**Searching among crystals of space group I-4m2 that contain oxygen for a wanted density**

In this part I wanted to find out which of 9 crystals of space group I-4m2 that contain oxygen has a density of 5.83 g/cm³, within 0.09 g/cm³. I calculated the density for one candidate at a time with SevenNet-l3i5 in SevenNet.

For every candidate the mean atomic mass was known beforehand, as shown in the table.

| candidate | mean atomic mass (u) |
|---|---|
| TiVO4 | 27 |
| TiNbO4 | 34 |
| ZrHfTi2O8 | 41 |
| LaTaSiGeO8 | 46 |
| LuTaSi2O8 | 45 |
| TiTaO4 | 49 |
| ZrTiSi2O8 | 27 |
| LaTaSi2O8 | 42 |
| LaTaO4 | 64 |

Since earlier results for crystals of space group I-4m2 that contain oxygen show that a higher mean atomic mass mostly means a higher density, I used the mean atomic mass to decide where to look next. I started with LuTaSi2O8, which gave 6.79 g/cm³. Because the result was too high, I looked for a lower mean atomic mass and chose ZrHfTi2O8 at 41 u. I got 5.47 g/cm³. I drew a straight line through my last two results, which reaches the target at a mean atomic mass of roughly 42 u. I therefore chose LaTaSi2O8, whose mean atomic mass is 42 u, and got 5.80 g/cm³. I took this crystal as the answer, having made three runs.